Question: at which strain along [001] under uniaxial stress does the minimum direct gap of Si14GeSn (P-42m) reach 0.862 eV, within 0.008 eV? Calculations with HSE06@PBE in GPAW are used to answer it. Before these calculations, all structures had been relaxed with r2SCAN. Only the settings 0, +1.5, +3 and +4.5 % are accessible to the calculations.

The first run, at +1.5 %, gives 0.823 eV. Since the value is too low and its dependence on the setting is not yet known, a second run is made at +4.5 %. It gives 0.699 eV.

A straight line through the two latest results gives about +0.6 %. The nearest setting that can be used is 0 %. It gives 0.866 eV. That lies within the tolerance, so no further run is needed. Total: three runs.